At which strain along [0001] under uniaxial stress does the Fermi velocity of MoP (WC type) come to 6.246 ×10⁵ m/s, within 0.020 ×10⁵ m/s? The question was answered with PBEsol calculations carried out in the unnamed plane-wave code. Runs are available at -0.8, 0, +0.8 and +1.6 % and at no other settings, which means the setting in question can only be one of these.

At 0 %, the first value obtained is 6.292 ×10⁵ m/s. Since the value is too high and one run cannot indicate the direction, a second calculation is carried out at +1.6 %, with a result of 6.422 ×10⁵ m/s. A straight line through the last two runs reaches the target at about -0.57 %, so the nearest available setting, -0.8 %, is taken next and gives 6.202 ×10⁵ m/s. The settings -0.8 % and 0 % sit next to each other and their results enclose 6.246 ×10⁵ m/s, but both fall outside the tolerance. Of the two, -0.8 % comes closest, at 6.202 ×10⁵ m/s. A straight line drawn between the results meets the target at roughly -0.41 %.